Here, 16 crystals that contain sulfur are candidates. One of them should have a band gap of 2.2 eV, within 0.1 eV. The candidates are calculated one by one with B3LYP, using VASP. Before these calculations, the structures had been relaxed with r2SCAN. Known values of mean atomic mass are given for all candidates in the following table.

```
candidate	mean atomic mass (u)
Cd5HgTe3S3 (P3m1)	103.47
Ca3SeS2 (P-3m1)	43.89
In4TeS3 (P2_1)	85.38
Cd4Te2SeS (P3m1)	101.98
LuNbS4 (I4_1/a)	66.02
Ni3Pb2S2 (R-3m)	93.51
Cd2TeS (Cm)	96.12
HgPb5Te3S3 (P3m1)	142.96
Zn2TeS (Cm)	72.60
RuS2 (Pa-3)	55.06
Ag4SeSO8 (F222)	47.89
LaNbS4 (I4_1/a)	60.01
AlAgS2 (I-42d)	49.74
AgGaS2 (I-42d)	60.43
Mg2TeS (Cm)	52.07
K5NaS3 (P-62m)	34.96
```

Among crystals that contain sulfur, a higher mean atomic mass has mostly been found together with a smaller band gap. The choice of candidates is guided by this.

1. For Mg2TeS, taken first, a band gap of 3.9 eV is found.
2. Too high a value is found. Next comes Cd2TeS, whose mean atomic mass is higher, at 96.12 u. The result is 2.0 eV.
3. By a linear estimate, a mean atomic mass of about 91.48 u is needed. The closest remaining candidate is Ni3Pb2S2 (93.51 u). The result is 0.0 eV.
4. The result for Ni3Pb2S2 moved away from the target. This goes against the rule of thumb. So the mean atomic mass is not all that counts. The search is continued. Since the result is too low, I chose a crystal with a lower mean atomic mass next, namely RuS2 (55.06 u), and it gives 2.2 eV.

This crystal is accordingly the one looked for, and no further crystals are examined.